## A wanted minimum direct gap among crystals that contain tin

Among 12 crystals that contain tin, I want one whose minimum direct gap is 0.33 eV, within 0.04 eV. I run rVV10 in the unnamed plane-wave code, one candidate after another. The formation energy of every candidate is already known from earlier calculations. I list them here.

```
candidate           formation energy (eV/atom)
TaSn2BiO6 (Pmm2)                        −1.833
Ge7SnSe8 (Cm)                           −0.288
SnPb3Te2Se2 (Pm)                        −0.442
ZnSnO2 (P4mm)                           −1.257
Si4Sn4Te9S3 (P1)                        −0.233
ZnGeSn2O4 (P4/nmm)                      −1.302
GeSnBr4 (P4/nmm)                        −0.795
CdSn5O6 (Pm)                            −1.262
ZrSnS4 (P-3m1)                          −1.100
Ge4Sn4TeSe7 (Pm)                        −0.331
ZnSnTe2 (P-6m2)                         −0.153
SnO (wurtzite)                          −1.058
```

Earlier results for crystals that contain tin show that those with a higher formation energy mostly have a smaller minimum direct gap. I use this to choose candidates.

I start with ZnGeSn2O4. Its minimum direct gap comes out at 0.99 eV.

That is above the target. Next is SnPb3Te2Se2, with a higher formation energy of −0.442 eV/atom. Result: 0.32 eV.

This is the crystal I was looking for.